**The minimum direct gap we want: a search through crystals that contain silicon**

The question is which of 11 crystals that contain silicon has a minimum direct gap of 3.1 eV, within 0.2 eV. I calculate the minimum direct gap with LDA in SIESTA, one candidate at a time. These values use structures that I first relax with PBEsol. Here is the known mean atomic mass of every candidate.

| candidate | structure | mean atomic mass (u) |
|---|---|---|
| Si2GeSnO8 | Pm | 31.3 |
| HfSi2SnO8 | I-4m2 | 40.1 |
| Si3GeO8 | P2/m | 23.7 |
| NaSi2N3 | Cmc2_1 | 20.2 |
| SnSiO4 | I-4m2 | 35.1 |
| Si3Ge3N8 | C2 | 29.6 |
| Si5Ge | I-4m2 | 35.5 |
| Si5Ge2C3 | C2 | 32.2 |
| SiGeO4 | I-4m2 | 27.5 |
| Si9Sn | I-4m2 | 37.1 |
| SiO2 | rutile | 20.0 |

Earlier results for crystals that contain silicon show that those with a higher mean atomic mass mostly have a smaller minimum direct gap, and I use that to guide the choice.

My first calculation is for NaSi2N3 and gives 4.5 eV. Too high, so I move to a higher mean atomic mass. SiGeO4 has 27.5 u and comes out at 3.9 eV. A straight line through the last two results puts the target at a mean atomic mass of about 37.2 u. Of the crystals left, Si9Sn comes nearest (37.1 u), and it gives 0.2 eV. Going by a straight line through the last two results, the target lies near a mean atomic mass of 29.6 u. The closest remaining candidate is Si3Ge3N8, at 29.6 u, which gives 3.1 eV. This lies within the tolerance, so the search ends with this crystal after four runs.